## Picking out one of the crystals that contain nickel with a given longitudinal speed of sound

Among 10 crystals that contain nickel, which one has a longitudinal speed of sound of 5.15 km/s, within 0.05 km/s? We calculate the longitudinal speed of sound one candidate at a time with EAM in LAMMPS 22 Jul 2025. From earlier calculations we already know the volume per atom of each candidate, which is listed here:

| candidate | volume per atom (Å³) |
|---|---|
| FeNi6Pt (Cmcm) | 11.13 |
| CoNi8 (I4/mmm) | 10.93 |
| Co6NiPt (P4/mmm) | 11.45 |
| Fe6CoNi (Amm2) | 11.60 |
| Fe6Co2Ni3Pt (Pm) | 11.45 |
| Co5NiPd (Cm) | 11.76 |
| NiCu2Ag (P4mm) | 13.34 |
| Co2NiPt (R3m) | 12.00 |
| CoNiCu2 (Cmmm) | 11.38 |
| Co2Ni2Ag (R-3m) | 12.40 |

For crystals that contain nickel, earlier results show that the volume per atom and the longitudinal speed of sound mostly move in opposite directions, with a larger volume per atom going along with a lower longitudinal speed of sound, and that guides the search.

The first candidate is Co2Ni2Ag, with a longitudinal speed of sound of 4.84 km/s.

Since that is too low, Co5NiPd, with a smaller volume per atom of 11.76 Å³, is next. Result: 5.14 km/s.

With that result, close to 5.15 km/s, this crystal is the one the search was looking for.